We searched for the pressure that brought the lattice parameter c of Ti8Mo4CN3 (P-3m1) to 27.3313 Å, within 0.0300 Å, using MACE-MPA-0 calculations in MACE 0.3.16. The available settings were 0, 4, 8, 12 and 16 GPa, and no runs were made at other values.

We started at 0 GPa, which gave 27.8198 Å. The result was too high, and it is known that pressure usually shortens the lattice parameters. The search therefore moved to 4 GPa, which gave 27.6378 Å. The last two runs, joined by a straight line, pointed to about 10.7 GPa. The next run was therefore made at 12 GPa, the nearest available setting, and gave 27.3174 Å. This was within the tolerance, and the search ended there.